## The pressure at which Al6Cu2Ru (I4/mmm) reaches the wanted density

Our aim was to tune the pressure until the density of Al6Cu2Ru (I4/mmm) came within 0.01 g/cm³ of 4.41 g/cm³. All runs were done in SIESTA with vdW-DF-cx. The calculations could be done at 0, 1.5, 3 and 4.5 GPa only.

At 0 GPa, the result is 4.35 g/cm³.

Since pressure raises the density and our value was too low, it made sense to try 1.5 GPa next. That run gave 4.41 g/cm³. This meets the target of 4.41 g/cm³ within the tolerance, which ends the search.